Among 9 crystals that contain nitrogen, we are looking for one with a minimum direct gap of 2.9 eV, within 0.1 eV. We compute the minimum direct gap for one crystal after another, using HSE06 in VASP. Before any of this, the structures had already been relaxed with PBEsol. For every candidate we already know the mean atomic mass, listed below.

```
candidate  structure  mean atomic mass (u)
CaHfN2      I4_1/amd                  61.6
Al5InN6         P3m1                  27.8
CdCN2          I-42d                  38.1
Y2ScInN4        P2/m                  49.2
AlGaIn2N4         Pm                  47.8
BN         rock salt                  12.4
Sc3InN4        P-6m2                  38.2
SrVN2         P2_1/c                  41.6
Sc2InN3       I4/mmm                  41.1
```

Earlier results for crystals that contain nitrogen show that those with a higher mean atomic mass mostly have a smaller minimum direct gap, and we use this to guide the choice.

First up is Sc2InN3, with a minimum direct gap of 1.6 eV.

With the value below the target, Al5InN6 is tried next for its lower mean atomic mass of 27.8 u. The result is 2.6 eV.

This is below the target. The next crystal is BN, whose mean atomic mass of 12.4 u is lower. It gives 7.3 eV.

Here is where the search stops. The rule that guided us, together with everything computed so far, puts the mean atomic mass we need somewhere between 12.4 u and 27.8 u, and none of the remaining candidates lies in that range. The nearest result came from Al5InN6, with 2.6 eV, compared with the target of 2.9 eV.